**Adjusting pressure to reach a chosen mean nearest-neighbour distance in TiC (rock salt)**

This search looks for the pressure at which TiC (rock salt) reaches a mean nearest-neighbour distance of 2.140 Å, within 0.001 Å. I ran the calculations with PBEsol in VASP 6.6.1. The available settings are limited to 0, 2.5, 5 and 7.5 GPa, and I have no runs at any other value.

At 7.5 GPa, the first result was 2.128 Å. So far the result is too low. It is known that pressure usually brings the atoms closer together. On that basis I continued with 5 GPa, which gave 2.134 Å. A straight line through the last two runs reaches the target at about 2.5 GPa. The nearest available setting is 2.5 GPa, which gave 2.141 Å. The result lies within the tolerance of the target, so no further runs are needed.